We want the biaxial strain in the (0001) plane at which the band gap of WMoSe2S2 (P3m1) comes to 1.153 eV, give or take 0.010 eV, and we are finding it with r2SCAN+D3(BJ) in the unnamed plane-wave code. Only -4.5, -3, -1.5 and 0 % are open to us as settings for the runs.

At 0 %, the starting point, the result is 0.955 eV. A value that is too low from the very end of the range narrows things down to one side. Our next run therefore used −1.5 %, and it returned 1.010 eV. A straight line through the last two runs reaches the target at about −5.4 %. The nearest setting we can use is −4.5 %, which gives 1.158 eV. That result falls inside the tolerance, which completes the search.